**Screening of crystals that contain silicon for a specified band gap**

Which of 10 crystals that contain silicon has a band gap of 4.7 eV, within 0.2 eV? Candidates are calculated one by one, using vdW-DF2 in SIESTA 5.4.2. All structures were first relaxed at the PBE level.

The following table gives the known mean atomic mass for every candidate.

\begin{tabular}{lr}
\hline
candidate & mean atomic mass (u) \\
\hline
TiNiSi2 (Pmn2\_1) & 41 \\
SiGe (Pmma) & 50 \\
LuYSi2O7 (C2) & 39 \\
CoPdRu2Si2 (P-6m2) & 71 \\
SiO2 (P3\_121) & 20 \\
VCoSi (half-Heusler) & 46 \\
NiPtSi (P3m1) & 94 \\
SiGe2 (I-4m2) & 58 \\
Zn2SiSnN4 (I-4) & 42 \\
VRuSi (half-Heusler) & 60 \\
\hline
\end{tabular}

Among crystals that contain silicon, a higher mean atomic mass has generally gone with a smaller band gap in earlier results, and the search is steered accordingly.

1. First candidate: CoPdRu2Si2, giving a band gap of 0.0 eV.
2. Next comes SiO2, chosen for its lower mean atomic mass of 20 u because the last result was too low, and it yields 5.6 eV.
3. The value exceeds the target. We therefore moved to LuYSi2O7, whose mean atomic mass is higher at 39 u, and obtained 4.7 eV.

This crystal meets the requirement, and no further candidates need checking.